Using GPAW 26.7.0 with PBE0@PBE, we calculate the minimum direct gap of 12 crystals that contain phosphorus, one at a time, looking for a value of 5.51 eV within 0.10 eV. Each crystal structure was first relaxed with PBEsol, and the calculations were then performed on the relaxed structures. The table below lists the mean atomic mass of each candidate, which is already known.

| candidate | structure | mean atomic mass (u) |
|---|---|---|
| In2AsP | R3m | 84 |
| Al5As3P2 | Cm | 42 |
| GaBPN | P3m1 | 31 |
| Li5PO | F-43m | 12 |
| Ga3InAs2P2 | Pmm2 | 67 |
| BP | wurtzite | 21 |
| Ca6AsPN2 | P4/mmm | 37 |
| BaMg2P2 | P-3m1 | 50 |
| Ga5SbAs2P2 | Cm | 68 |
| Ga3InTl2P6 | P-4m2 | 77 |
| Al4As3P | Pmm2 | 45 |
| P3N5 | Imm2 | 20 |

Earlier results for crystals that contain phosphorus show that those with a higher mean atomic mass mostly have a smaller minimum direct gap, and we use this to guide the choice. The search begins with Al5As3P2, for which the result is 3.18 eV. The value lies below the target, and the next choice is therefore P3N5, with a lower mean atomic mass of 20 u. Its result is 5.52 eV. As this falls within the tolerance, the search ends with this crystal, after two runs in total.